Using the unnamed code with HSEsol, we search for the share of O replaced by S that gives Ag2O (Pn-3m) a band gap of 1.352 eV, accepting any result within 0.070 eV of this value. As a preliminary step, the crystal structures had been relaxed with PBE, and these structures were then used unchanged. Runs are available at 0, 25, 50, 75 and 100 % and at no other setting.

The first run, at 0 %, gives 1.037 eV. With the first run placed at the outermost setting and its result below the target, every remaining candidate lies on one side. The next step is 50 %, and it gives 1.762 eV. A linear estimate based on the two latest runs puts the target near 22 %. Running at 25 %, the nearest available setting, we obtain 1.384 eV. The target of 1.352 eV is thus met within the tolerance, which concludes the search.